In this section, 12 crystals that contain thallium were searched for one with a mean nearest-neighbour distance of 2.436 Å to within 0.050 Å. The runs were made one after another with r2SCAN in VASP 6.6.1.

For every candidate, the mean atomic mass had been known beforehand. The values are given below.

| candidate | structure | mean atomic mass (u) |
|---|---|---|
| GaInTl2Se4 | I-42m | 113.6 |
| Tl2PdCl4 | P4/mmm | 93.9 |
| TlNi2S2 | I4/mmm | 77.2 |
| Tl3GeF7 | P4/mbm | 74.4 |
| TlBi | CsCl type | 206.7 |
| TlSbF8 | Amm2 | 47.8 |
| TlPb2 | P6/mmm | 206.3 |
| Tl3SeO4F | I4/mcm | 86.1 |
| CaTlBi | half-Heusler | 151.1 |
| Tl2SeS | Ima2 | 129.9 |
| TlAgSe2 | I-42d | 117.5 |
| TlCuSeS | Pmm2 | 94.7 |

For crystals that contain thallium, earlier work had found that the mean nearest-neighbour distance tended to be larger when the mean atomic mass was higher. This served as a guide in choosing candidates. Starting with TlAgSe2, the calculation gave 2.654 Å. The value lay above the target. The next candidate therefore had a lower mean atomic mass: TlCuSeS, with 94.7 u, which gave 2.411 Å. This crystal matched the target, and the search was complete after two runs.